This experiment searches 15 films that contain indium for a band gap of 0.94 eV, with a tolerance of 0.07 eV. The band gap of each candidate is obtained separately with PBE in Quantum ESPRESSO. The table below lists the mean nearest-neighbour distance of each candidate, taken from earlier calculations.

```
candidate	crystal structure	film	mean nearest-neighbour distance (Å)
LiInO2(001)	I4_1/amd	7.1 Å	2.185
AlInP2(11-20)	–	8 Å, P at the surface	2.404
Y2ScInN4(11-20)	R-3m	6.8 Å	2.157
Ti4InSbC2(11-20)	P-6m2	8.0 Å	2.272
GaIn5P6(10-10)	P31m	18.7 Å	2.491
AlInCdO4(11-20)	R3m	6.7 Å	1.977
In2Ni(101)	I4/mcm	6.3 Å	2.623
YIn3O6(0001)	–	10 Å, Y at the surface	2.120
Ga4InAs2P3(11-20)	R3m	4.0 Å	2.369
ZrInCN(110)	P4/mmm	4.6 Å	2.164
In2Pt(111)	antifluorite	11.2 Å	2.777
InSb(10-11)	–	12 Å, Sb at the surface	3.242
GaInAsP(010)	Pmc2_1	7.2 Å	2.498
In2SeS(100)	Pmn2_1	6.1 Å	2.508
InAgSn(010)	Cm	10.6 Å	3.000
```

Earlier work on films that contain indium shows that a larger mean nearest-neighbour distance is mostly found together with a smaller band gap, and this is used to direct the search.

1. The first candidate is Ti4InSbC2(11-20), and its band gap comes out at 0.00 eV.
2. The result falls short of the target. The next candidate therefore has a smaller mean nearest-neighbour distance: AlInCdO4(11-20) (1.977 Å), which gives 1.25 eV.
3. Linear estimate from the last two results: a mean nearest-neighbour distance of about 2.050 Å. The closest candidate left is YIn3O6(0001), at 2.120 Å, which gives 1.80 eV.
4. The result for YIn3O6(0001) moved away from the target, contrary to the working rule, so the mean nearest-neighbour distance is not all that counts. The search continues. Since the value lies above the target, LiInO2(001) is chosen for its larger mean nearest-neighbour distance of 2.185 Å. Its result is 0.90 eV.

That identifies the crystal in question, and the search stops here.